For WSnO5 (Pm), the strain along [001] under uniaxial stress giving a density of 6.465 g/cm³ within 0.008 g/cm³ is located with PBE calculations in CP2K. Results can be obtained at 0, +1.2, +2.4 and +3.6 % and at no intermediate or additional settings.

The calculation at 0 % yields 6.566 g/cm³. It is known that stretching a crystal usually lowers its density. With the current value too high, +1.2 % was therefore chosen next, and 6.517 g/cm³ was obtained. Linear estimation from the last two runs gives about +2.5 %. The run is made at +2.4 %, the closest available, with the result 6.464 g/cm³. The target of 6.465 g/cm³ is thus met within the tolerance, and the search is concluded after three runs.